This entry records a search over biaxial strain in the (11-20) plane for Mo2AlN (P6_3/mmc). The target is a mean nearest-neighbour distance of 2.3139 Å, within 0.0010 Å, and each run is a PET-OMat-S calculation in UPET 0.3.1. The available runs cover -1, 0, +1 and +2 % and nothing in between.

I start at −1 % and get 2.2980 Å.

With the value too low, I used what is known from physics: stretching a crystal usually moves its atoms apart. That pointed me to +1 %, and the run gave 2.3178 Å.

The target sits between the values at −1 % and +1 %. At 0 %, in between, I get 2.3118 Å.

Neither 0 % nor +1 % gives a result within the tolerance, although these neighbouring settings bracket the target of 2.3139 Å. 0 % is the closer of the two, with 2.3118 Å. If the value changes linearly between them, the target lies at about +0.3 %.